### Biaxial strain in the (001) plane as a control on the band gap of ZnSe (zinc blende)

The task is to find the biaxial strain in the (001) plane at which the band gap of ZnSe (zinc blende) reaches 1.136 eV, within 0.002 eV, using PBE calculations in ABINIT 10.8.3. Only the settings -2, -1, 0, +1 and +2 % were available for the runs.

With the setting at -1 %, the first result is 1.142 eV.
The result lies above the target. To find out which way to move, the next run is made at 0 %, which gives 1.136 eV.
This is within the tolerance, and the search ends after two runs.